The question here is which share of Sb replaced by As sets the bulk modulus of Al2Ga2InSb5 (Cm) to 57.44 GPa, within 0.60 GPa, and we answer it with SevenNet-l3i5 calculations in SevenNet 0.13.0. The available settings are 20, 60, 80 and 100 %, and no others.

The first run, at 60 %, gives 51.73 GPa.

Since the result is too low and one run does not fix the direction, a second run follows at 20 %. It gives 42.39 GPa.

From a linear estimate through the last two runs, the target lies at about 84 %. The closest setting we can use is 80 %, which gives 55.99 GPa.

The result approaches the target but does not reach it. A run further on, at 100 %, gives 59.17 GPa.

The target of 57.44 GPa lies between the results for 80 % and 100 %, two neighbouring settings, but neither result falls within the tolerance. The closer of the two is 80 %, with 55.99 GPa. A straight line between both results reaches the target at about 89 %.